### Matching a required formation energy within a set of crystals of space group I4/mmm

Here is a search problem. Which of these 11 crystals of space group I4/mmm has a formation energy of -0.856 eV/atom to within 0.080 eV/atom? We answer it with VASP at the r2SCAN level, one candidate after another.

The table below lists the mean nearest-neighbour distance of each candidate, known from earlier calculations.

| candidate | mean nearest-neighbour distance (Å) |
|---|---|
| HgSn2Te2Se | 2.8295 |
| ZrHf4N5 | 2.2512 |
| CaTa2Bi2O9 | 2.0989 |
| VAg8 | 2.8884 |
| Zr2Pd | 2.9019 |
| Sr2ZnAs2 | 2.6102 |
| NiRu2Si6 | 2.3810 |
| ThRu2Si2 | 2.5578 |
| Mn4Al3 | 2.4224 |
| TaPt2 | 2.7428 |
| NaIn2 | 3.2587 |

Earlier results for crystals of space group I4/mmm show that those with a larger mean nearest-neighbour distance mostly have a higher formation energy. We use this to guide the choice. Our first calculation is for HgSn2Te2Se, and it gives a formation energy of -0.209 eV/atom. Too high a result points to a smaller mean nearest-neighbour distance, and ThRu2Si2, at 2.5578 Å, is calculated next, yielding -0.997 eV/atom. Drawing a straight line through the last two points, we expect the target near a mean nearest-neighbour distance of 2.6064 Å. The closest candidate left is Sr2ZnAs2, at 2.6102 Å. Its result is -1.047 eV/atom. So Sr2ZnAs2 did not behave as the rule of thumb predicts. The mean nearest-neighbour distance does not tell the whole story, but we continue the search. Being below the target, the result points to a larger mean nearest-neighbour distance. For TaPt2 (mean nearest-neighbour distance 2.7428 Å), the calculation gave -0.807 eV/atom. The result is close enough, so the search can stop here with this crystal.